**Volume per atom of FeCo9 (P-6m2) as a function of pressure**

We want the pressure that brings the volume per atom of FeCo9 (P-6m2) to 10.73 Å³. A deviation of up to 0.02 Å³ is accepted. The runs use MACE-MPA-0, in MACE. The available settings are 0, 1.5, 3, 4.5 and 6 GPa. No others can be run.

Run one, at 0 GPa, returns 11.04 Å³. The result so far is too high. Physics gives a guide here: pressure lowers the volume per atom. Following it, we choose 3 GPa and obtain 10.86 Å³. Fit a straight line to the last two points. It meets the target at about 5.2 GPa. So the next run is at 4.5 GPa, the nearest setting, and gives 10.78 Å³. From the last two runs, a linear estimate gives roughly 5.4 GPa. The closest setting we can use is 6 GPa. There the value is 10.70 Å³. The search ends without a match. Results for the neighbouring settings 4.5 GPa and 6 GPa bracket 10.73 Å³, but neither is close enough. We keep 6 GPa, which gives 10.70 Å³. A straight line between them meets the target near 5.4 GPa.